**The biaxial strain in the (100) plane that gives Hf2TiNbO8 (Pmmm) a chosen volume per atom**

The search varies the biaxial strain in the (100) plane until the volume per atom of Hf2TiNbO8 (Pmmm) matches 11.93 Å³ within 0.04 Å³, using PBEsol in VASP 6.6.1. Runs are possible at -2.4, -1.2, 0, +1.2 and +2.4 % only.

A first run at 0 % returns 11.73 Å³.

So far the result is too low, and stretching a crystal usually gives it more volume. The next run therefore uses +1.2 % and yields 11.91 Å³.

With this result inside the tolerance, the search concludes after two runs.